**Searching among crystals that contain germanium for a given band gap**

With HSE06@PBE in GPAW 26.7.0, the band gap of 16 crystals that contain germanium is calculated in turn to find one within 0.100 eV of 0.533 eV. The crystal structures come from an earlier relaxation with rVV10. The mean atomic mass of each candidate is already known:

| candidate | structure | mean atomic mass (u) |
|---|---|---|
| Y2Ge2Te5 | P3m1 | 106.8 |
| Ge2SeS | Amm2 | 64.1 |
| ZnGe3O4 | Pmm2 | 43.4 |
| Ge3Sn5O8 | Cm | 58.7 |
| ZnGeSn2O4 | P4/nmm | 54.9 |
| Ge2SnPbS4 | Pm | 74.9 |
| Ge4Te3S | Pm | 88.2 |
| GeTe | rock salt | 100.1 |
| Ge6Sn2Te3Se5 | Pm | 90.7 |
| CdGe2Br6 | P-3m1 | 81.9 |
| Ge4Sn4Te9S3 | P1 | 100.5 |
| GeSnBr4 | P4/nmm | 85.2 |
| GeSnS2 | Pmc2_1 | 63.9 |
| GeSnTeSe | R3m | 99.5 |
| Y2Ge2Te5 | P-3m1 | 106.8 |
| Ge4NClF4 | Cm | 41.6 |

Among crystals that contain germanium, a higher mean atomic mass mostly goes with lower values of band gap, according to earlier results. The search uses this.

Calculated first, Ge4NClF4 gives 3.558 eV.

This is more than the target, which points toward a higher mean atomic mass. Y2Ge2Te5 (P3m1), with 106.8 u, gives 0.527 eV.

This crystal is the one looked for, found after two runs.